### Which biaxial strain in the (0001) plane brings ZnHgSeS (P3m1) to the wanted volume per atom?

We calculate the volume per atom of ZnHgSeS (P3m1) with PBEsol in the unnamed code at several values of the biaxial strain in the (0001) plane, and stop when it reaches 24.256 Å³ within 0.040 Å³. We restrict the search to -0.8, 0, +0.8 and +1.6 %, since the setup allows runs at these settings only.

We begin with a run at -0.8 %, which gives 23.539 Å³. The current value is too low, and stretching a crystal usually gives it more volume. The next run therefore uses 0 % and returns 23.779 Å³.

A straight line through the last two runs reaches the target at about +1.59 %. The nearest available setting is +1.6 %, and it gives 24.260 Å³. That meets the tolerance, and the search for 24.256 Å³ ends here.